At which biaxial strain in the (100) plane does the in-plane stress of MnFeCoPt (Pmmm) reach 2.6 GPa, within 0.4 GPa? I answer this with PET-OMat-S calculations in UPET. Calculations can be run at -1, -0.5, +0.5 and +1 %, but not at values in between or beyond these.

The run at -0.5 % comes first and gives -2.1 GPa. At this point the result was too low. It is known that more stretching needs more tensile stress, so the next run used +1 % and gave 2.7 GPa. With that, the target is met and no further runs are needed.